The biaxial strain in the (0001) plane is sought at which the minimum direct gap of GaN (wurtzite) reaches 1.703 eV, within 0.020 eV. This is answered by calculations with LDA in FLEUR MaX-R8.1. The crystal structures were relaxed beforehand with PBEsol. This is a different method. Calculations can be carried out at 0, +1, +2 and +3 %, and at no other settings.

A first run at 0 % gives 1.937 eV.

Too high a value was returned by the first run. That run had been made at an extreme setting. For this reason the remaining candidates all lie on one side, and +1 % is taken next. The result is 1.840 eV.

From a linear estimate, the target is expected near +2.4 %. So +2 % is used, as the closest setting. The result is 1.699 eV.

This lies within the tolerance of the target. The search is finished after three runs.